For La3Ni2B2N3 (I4/mmm), we look for the biaxial strain in the (001) plane that brings the density of states near the Fermi level to 0.445 states/eV per atom, allowing a tolerance of 0.006 states/eV per atom. Each run is an rSCAN calculation in VASP. The crystal structures were not relaxed with the same method. That step had already been done with r2SCAN. Keep in mind that runs are possible at -2.4, -1.2, 0, +1.2 and +2.4 % and at no other settings.

A first run at 0 % gives a value of 0.352 states/eV per atom. The value is below the target. With only one run we cannot yet tell the direction, so we try +1.2 % next, which gives 0.332 states/eV per atom. Since the last change went in the wrong direction, we turn to −2.4 %, on the opposite side. The result is 0.443 states/eV per atom. The result is within the tolerance of the target value, so no further runs are needed. In total the search took three runs.